# Looking for a target mean nearest-neighbour distance among crystals of space group Imm2

Which of these 10 crystals of space group Imm2 reaches a mean nearest-neighbour distance of 2.494 Å (within 0.030 Å)? We check one candidate after another with PBE+D3(BJ) calculations in VASP 6.6.1.

Known mean atomic mass of the candidates:

\begin{tabular}{lr}
\hline
candidate & mean atomic mass (u) \\
\hline
Sc2CO5 & 22.7 \\
AlB3As2N2 & 29.7 \\
B4AsPN2 & 22.1 \\
GaB3As2N2 & 35.0 \\
InB3As2N2 & 40.6 \\
Al4AsPN2 & 30.2 \\
Cd3Cu5O8 & 48.9 \\
Au4BrCl3 & 121.8 \\
B4SbN3 & 25.9 \\
In2Se3 & 93.3 \\
\hline
\end{tabular}

For crystals of space group Imm2, earlier results suggest that the mean atomic mass and the mean nearest-neighbour distance tend to rise together: a higher mean atomic mass mostly means a larger mean nearest-neighbour distance. That guides which candidate to try. The first candidate is B4AsPN2, and its mean nearest-neighbour distance comes out as 1.706 Å. Too low, so the next candidate should have a higher mean atomic mass. We take In2Se3 (93.3 u) and get 2.580 Å. The result is above the target, so we move to a lower mean atomic mass and try InB3As2N2, at 40.6 u. It gives 1.780 Å. Since that falls short, we go for a higher mean atomic mass. Cd3Cu5O8, with a mean atomic mass of 48.9 u, gives 1.999 Å. We stopped here without a match. Going by the results so far and the rule we searched with, the crystal we want should have a mean atomic mass between 48.9 u and 93.3 u, but none of the untried candidates falls in that range. The closest we got was In2Se3, at 2.580 Å.